Which of the crystals of space group P3m1 has the wanted band gap

Which of 9 crystals of space group P3m1 reaches a band gap of 2.04 eV, within 0.08 eV? revPBE calculations in GPAW 26.7.0 test one candidate at a time. The structures were relaxed beforehand with r2SCAN, a different method.

Already known for all candidates is the mean atomic mass:

```
candidate,mean atomic mass (u)
Sr4Al3GaSi4H4,39
Ta2W4CN5,98
SiC,20
CaGaGeH,46
Al2BN3,18
Si3Ge2PbC2,58
Si7GeC8,23
Sr4AlGa3Si4H4,44
Cd2SeS,84
```

The choice is guided by earlier results for crystals of space group P3m1: a higher mean atomic mass has mostly come with a smaller band gap.

The first candidate, Si7GeC8, gives 1.89 eV. The result is too low. Next comes SiC, whose mean atomic mass is lower (20 u). It gives 2.01 eV. The result meets the target of 2.04 eV, which ends the search with this crystal.